Finding a crystal with a chosen ionisation energy among films that contain aluminium

The task is to find, among 8 films that contain aluminium, a crystal whose ionisation energy is 5.906 eV within 0.020 eV. The calculations use r2SCAN+D3(BJ) in GPAW 26.7.0. They are done one candidate at a time. The geometries come from an earlier relaxation with r2SCAN.

Previous calculations already give one property for each candidate. That property is the band gap. The table shows it.

| candidate | crystal structure | film | band gap (eV) |
|---|---|---|---|
| Al3As2P(11-20) | P3m1 | 7.9 Å | 1.589 |
| AlGa2As2P(010) | Imm2 | 7.9 Å | 1.414 |
| AlGaPN(11-20) | P3m1 | 8.7 Å | 1.099 |
| AlP(10-10) | wurtzite | 16.7 Å | 2.159 |
| AlGaInP3(010) | Cm | 7.9 Å | 1.711 |
| AlGa4As5(010) | Cm | 8.1 Å | 1.369 |
| AlGa2SbAs2(100) | I-4m2 | 8.2 Å | 1.046 |
| AlIn2As3(100) | I-4m2 | 10.5 Å | 1.090 |

Among films that contain aluminium, a larger band gap mostly goes with a higher ionisation energy. Earlier results show this. It guides which candidate to try next.

We start with Al3As2P(11-20). The result is 5.766 eV.

We are below the target. We pick a crystal with a larger band gap. That is AlGaInP3(010), with 1.711 eV, and it gives 5.727 eV.

AlGaInP3(010) did not behave as the rule of thumb predicts. Its result is further from the target. The band gap is only part of the picture. We are below the target. We pick a crystal with a larger band gap. That is AlP(10-10), with 2.159 eV, and it gives 5.901 eV.

This crystal is the one sought. The search took three runs.